## Which biaxial strain in the (111) plane gives InP (zinc blende) the wanted density

Question: for which biaxial strain in the (111) plane is the density of InP (zinc blende) equal to 4.93 g/cm³, within 0.01 g/cm³? I settle it with calculations at the LDA level in CP2K. I can only carry out calculations at -1, 0, +1 and +2 % and at no other setting.

The first run, at 0 %, gives 4.86 g/cm³. So far the value is too low. From physics, stretching a crystal usually lowers its density. I therefore continue with −1 %, and the result is 4.93 g/cm³. With this I have met the target of 4.93 g/cm³ after two runs.